**Worked example: the pressure at which Lu4Ti3O12 (R-3) reaches a given lattice parameter a**

At what pressure does the lattice parameter a of Lu4Ti3O12 (R-3) reach 5.296 Å, to within 0.007 Å? We answer this with calculations using PBEsol in VASP 6.6.1. We are restricted to the settings 0, 4, 8 and 16 GPa, since runs are possible at these and at no others.

Starting at 0 GPa, the result is 5.357 Å. As the current value is too high and pressure usually shortens the lattice parameters, the search moves to 4 GPa. This gives 5.336 Å.

A straight line through the last two runs reaches the target at about 11.6 GPa. The nearest available setting is 8 GPa, which gives 5.316 Å. The direction was correct but the distance too small, so 16 GPa comes next, giving 5.279 Å. No available setting meets the tolerance. The target, 5.296 Å, falls between the results at the neighbouring settings 8 GPa and 16 GPa, and the nearer of them is 16 GPa, giving 5.279 Å. Interpolating linearly between the two, we would reach the target at roughly 12.3 GPa.